At which biaxial strain in the (001) plane does the density of Sr2TiNbO6 (P4/mmm) reach 5.32 g/cm³, within 0.01 g/cm³? We answer this with PBE calculations in VASP. Runs are only possible at the following settings: 0, +0.75, +1.5 and +2.25 %.

The first run, at +0.75 %, gives 5.26 g/cm³.

So far the value is too low. Since stretching a crystal usually lowers its density, the next run moves to the side that this points to, with 0 %, and gives 5.32 g/cm³. The result falls within the tolerance, which completes the search in two runs.